Using r2SCAN in the unnamed code, the effective electron mass is calculated for one candidate after another, in order to find which of 9 crystals of space group Cm that contain oxygen reaches 0.24 mₑ within 0.02 mₑ. The table below lists the band gap of each candidate, as obtained in earlier calculations.

```
candidate      band gap (eV)
Mg4ZnCd2O7               1.9
NbIn2SbO8                2.6
NbGa2SbO8                3.3
NbAl2SbO8                3.8
BaZr2PbO6                4.0
Y2ZrSiO7                 5.2
Zn3CdHg2O6               0.7
LuYO3                    4.4
Mg2SiGeSn2O10            2.8
```

Since earlier results for crystals of space group Cm that contain oxygen show that a larger band gap mostly accompanies a larger effective electron mass, this relation serves as a guide in choosing among the candidates.

The first candidate is Y2ZrSiO7, whose effective electron mass comes out as 0.51 mₑ. The result lies above the target. The next choice is therefore BaZr2PbO6, whose band gap of 4.0 eV is smaller. Its result is 0.68 mₑ. For BaZr2PbO6, the result moved in the wrong direction, which shows that the band gap is not the sole guide. The search is continued. To lower the result, the search moves to a smaller band gap: Mg4ZnCd2O7, with 1.9 eV, gives 0.28 mₑ. As the value exceeds the target, the next candidate should have a smaller band gap. This is Zn3CdHg2O6, at 0.7 eV, which gives 0.24 mₑ. As this agrees with the target value of 0.24 mₑ within the tolerance, this crystal is the one sought.